At which biaxial strain in the (001) plane does the strain normal to the plane of CuBiTeO (P4/nmm) come to 0.6 %, within 0.1 %? This is determined below with PBE in VASP 6.6.1. The settings considered here are restricted to -1, -0.5, +0.5 and +1 %.

A first calculation at +1 % gives -1.1 %. It is known that a crystal that is stretched in a plane usually gets thinner across it. With the current value too low, the calculation was therefore repeated at +0.5 %, which yielded -0.5 %. A linear estimate from the last two runs places the target near -0.42 %. The closest setting available is -0.5 %, and it yields 0.5 %. With this value, the target of 0.6 % is met within the tolerance, so the search was ended after three runs.

The following table gathers every run reported here, in order of execution.

```
strain (%)  normal strain (%)
1                        -1.1
0.5                      -0.5
-0.5                      0.5
```